Choosing among crystals of space group Cmm2 that contain oxygen by mean nearest-neighbour distance

We have 14 crystals of space group Cmm2 that contain oxygen. We look for one with a mean nearest-neighbour distance of 2.105 Å, within 0.010 Å. Each candidate is calculated separately with PBEsol, using the unnamed code.

The mean atomic mass of each candidate is already known. It is listed below.

\begin{tabular}{lr}
\hline
candidate & mean atomic mass (u) \\
\hline
TaV2WO8 & 49.56 \\
Mg2Bi3SbO12 & 54.96 \\
SiGe2PbO8 & 42.38 \\
ZrSiGe2O8 & 32.71 \\
Zr2SiGeO8 & 34.26 \\
Ba3ZrTi2O9 & 49.53 \\
Zr2HfTiO8 & 44.73 \\
HfTi2TaO8 & 48.60 \\
TaNb2WO8 & 56.55 \\
W2Te3O3 & 99.81 \\
Zr2TiGeO8 & 35.91 \\
Nb2MoO8 & 37.25 \\
Mg2BiSb3O12 & 45.27 \\
W2S3O3 & 63.98 \\
\hline
\end{tabular}

What do earlier results tell us? For crystals of space group Cmm2 that contain oxygen, the mean nearest-neighbour distance is mostly larger when the mean atomic mass is higher. We pick candidates with this in mind.

We start with SiGe2PbO8. The result is 1.861 Å. The value is below the target. The next candidate should have a higher mean atomic mass. We take W2Te3O3, whose mean atomic mass is 99.81 u. The result is 2.112 Å. This is the crystal sought. We found it after two runs.